The task is to find, among 12 crystals of space group Pa-3, one whose minimum optical phonon frequency is 222.11 cm⁻¹ to within 7.00 cm⁻¹. Each candidate is calculated separately with r2SCAN in the unnamed plane-wave code. The table below lists the volume per atom of every candidate, taken from earlier calculations.

```
candidate  volume per atom (Å³)
PdSe2                     20.21
HgO2                      13.78
RuSe2                     17.74
RuS2                      14.89
MgO2                       9.41
PtSb2                     22.92
InAs                      26.09
MgH2                       9.14
GeN2                       8.53
RuTe2                     22.28
GaAs                      21.08
SiO2                       7.31
```

Earlier results for crystals of space group Pa-3 show that those with a larger volume per atom mostly have a lower minimum optical phonon frequency. This guides the choice.

First, RuSe2 is calculated. The result is 139.35 cm⁻¹. Since the value is too low, we choose HgO2, whose volume per atom is smaller, at 13.78 Å³. Its result is 40.01 cm⁻¹. The result for HgO2 moved away from the target, against the rule of thumb, so the volume per atom is not all that counts. The search continues. Since the value is too low, we choose SiO2, whose volume per atom is smaller, at 7.31 Å³. Its result is 344.83 cm⁻¹. The linear estimate from the last two results is a volume per atom of about 9.91 Å³. Of the crystals left, MgO2, at 9.41 Å³, is nearest, and it gives 227.28 cm⁻¹. The search is therefore complete after four runs, and this crystal is the answer.